Using VASP 6.6.1 and PBEsol, we sought the share of N replaced by C at which the distance to the site's neighbours of Y2Sc2InN5 (I4/mmm) comes to 2.3389 Å, with a tolerance of 0.0010 Å. Runs are available only at 0, 4, 10 and 20 %.

The run at 20 % comes first and gives 2.3493 Å.

With the first run at an extreme setting and its value too high, the search can only continue to one side. 10 % gives 2.3422 Å.

A linear estimate from the last two runs puts the target at about 5.4 %, so we run the closest setting, 4 %, and get 2.3386 Å.

The result is within tolerance, which ends the search after three runs.